Runs with PW91 in VASP determine at which pressure the mean nearest-neighbour distance of Co2Ir (I4/mmm) comes to 2.5224 Å, within 0.0020 Å. No settings other than 0, 2.5, 5 and 10 GPa are available for runs.

The search starts at 2.5 GPa, with a result of 2.5127 Å. So far the result is too low, and because pressure usually brings the atoms closer together, the search moves to 0 GPa: 2.5229 Å. The target is met at 0 GPa with 2.5229 Å, after two runs. Interpolation between the runs puts exactly 2.5224 Å at about 0.12 GPa.